The task: find the share of Sn replaced by Ge at which the mean nearest-neighbour distance of Si7Sn (Cm) comes to 2.385 Å, within 0.001 Å. The runs use PET-OMat-S in UPET. For this search, the available settings are 0, 33.3, 66.7 and 100 %. Values in between cannot be calculated.

We start at 100 %. The result is 2.369 Å. At the end of the range, the first run gave a value that is too low. That leaves settings on one side only. Next is 66.7 %, which gives 2.377 Å.

A straight line through the last two runs reaches the target near 33 %. The closest available setting is 33.3 %. It gives 2.385 Å. It meets the tolerance. In total the search took three runs.